The search covers 10 crystals of space group R3m that contain nitrogen, with a mean nearest-neighbour distance of 2.35 Å, within 0.01 Å, as the aim. One candidate at a time is calculated with PBEsol in VASP. The table gives the known mean atomic mass of each candidate.

| candidate | mean atomic mass (u) |
|---|---|
| Al2In2As3N | 65.3 |
| Ga2In5N7 | 58.0 |
| HfVCN | 63.9 |
| GaIn4As3N2 | 78.2 |
| CaAsCN | 35.3 |
| Al4P3N | 26.9 |
| ZrHfCN | 73.9 |
| Al7P3N4 | 24.1 |
| Ga4In3N7 | 51.5 |
| BaSnNCl | 76.4 |

For crystals of space group R3m that contain nitrogen, earlier results show that a higher mean atomic mass mostly goes with a larger mean nearest-neighbour distance, and this guides the choice.

The first candidate is HfVCN, with a mean nearest-neighbour distance of 2.14 Å.

This result is too low, so a crystal with a higher mean atomic mass is taken next: GaIn4As3N2, with a mean atomic mass of 78.2 u. It gives 2.35 Å.

The crystal sought is thus found, its value meeting the target of 2.35 Å within the tolerance.